The formation energy is to be −0.560 eV/atom, within 0.100 eV/atom, for one of 12 crystals that contain lanthanum. Candidates are calculated singly with PBEsol, using VASP.

Earlier calculations give the mean nearest-neighbour distance of each candidate, listed below.

```
candidate           mean nearest-neighbour distance (Å)
LaRhSn (P-62m)                                    2.892
La2FeCoO6 (P-1)                                   2.009
La2NiPdSi4 (Amm2)                                 2.543
KLaSb (Imm2)                                      3.297
La2Ti2O7 (Cmc2_1)                                 1.973
La3Zn (Cu3Au type)                                3.429
La4Sb3 (I-43d)                                    3.192
La4C4SO3 (Cm)                                     2.013
LaZn2SnAs (P4/nmm)                                2.719
LaAl6 (Pm-3m)                                     2.671
Li2La2Ge3 (Cmcm)                                  2.729
LaPt2GeSn (Pmm2)                                  2.704
```

Among crystals that contain lanthanum, a larger mean nearest-neighbour distance has mostly gone with a higher formation energy in earlier results, and we use this to choose.

The calculation for La3Zn, taken first, gives −0.066 eV/atom. Since the value exceeds the target, we choose a smaller mean nearest-neighbour distance: KLaSb (3.297 Å), which gives −0.494 eV/atom. That matches the target within the tolerance, and the search is complete after two runs.